# Finding the share of Ge replaced by Sn that gives Ge (diamond) the desired mean nearest-neighbour distance

The search described below seeks the share of Ge replaced by Sn at which Ge (diamond) has a mean nearest-neighbour distance of 2.45 Å, within 0.02 Å, with every run done with r2SCAN in the unnamed plane-wave code. Runs are available at 0, 25, 50, 75 and 100 % and at no other settings, which means the setting in question can only be one of these.

A first calculation at 25 % yields 2.53 Å.

As the result is too high and the direction of change is not yet known, the next run is placed at 75 %, which yields 2.72 Å.

From a straight line through the last two runs, the target should be reached at about 4 %. The next run is therefore made at 0 %, the nearest setting available, and gives 2.46 Å.

This lies within the tolerance, so the search ends here after three runs.